Among 13 crystals of space group Pm, the aim is one with a formation energy of -0.27 eV/atom, within 0.06 eV/atom. Candidates are calculated one after another with PBEsol in VASP 6.6.1.

Each candidate's mean atomic mass is known beforehand and listed here.

| candidate | mean atomic mass (u) |
|---|---|
| Fe3CoNiPt | 80.0 |
| Hf2TiNiSi8 | 57.4 |
| Zr4HfWN6 | 67.6 |
| Cu3TeSe | 79.4 |
| VPbN2F2 | 54.0 |
| MgCdHg2Te4 | 131.0 |
| ZnCdHg2S4 | 88.4 |
| AlIn2As3 | 80.2 |
| AlGa2N3 | 34.7 |
| TaNbW2O8 | 64.1 |
| MgCo3O4 | 33.1 |
| BaSnC2S2N2Cl2 | 44.3 |
| Ga5InAs4P2 | 68.8 |

Among crystals of space group Pm, a higher mean atomic mass has mostly gone with a higher formation energy in earlier results. That guided the choice here.

I started with BaSnC2S2N2Cl2. Its formation energy comes out as -0.66 eV/atom. The result is below the target, so I took Hf2TiNiSi8, with a higher mean atomic mass of 57.4 u. It gives -0.49 eV/atom. A linear estimate through the last two results puts the mean atomic mass at about 74.4 u. The nearest remaining crystal, Cu3TeSe at 79.4 u, gives -0.07 eV/atom. The linear estimate from the last two results is a mean atomic mass of about 68.9 u. The closest remaining candidate is Ga5InAs4P2, at 68.8 u, giving -0.30 eV/atom. That meets the target of -0.27 eV/atom, and the search stops after four runs.